### Finding the biaxial strain in its plane that gives InTe (single layer) its wanted minimum direct gap

For InTe (single layer), we search for the biaxial strain in its plane that brings the minimum direct gap to 1.62 eV, within 0.03 eV. Each run uses PBE in GPAW. Only the settings -1, 0, +1 and +2 % are available for a run, and the search stays within them.

At 0 %, the first calculation yields 1.45 eV. We need a second point, because the value is too low and one run does not show the way. At +2 % we get 1.12 eV.

A straight line through the last two runs reaches the target at about -1.0 %. The nearest available setting is -1 %, and it gives 1.64 eV. With 1.64 eV at -1 %, the result lies close enough to 1.62 eV, and the search ends after three runs.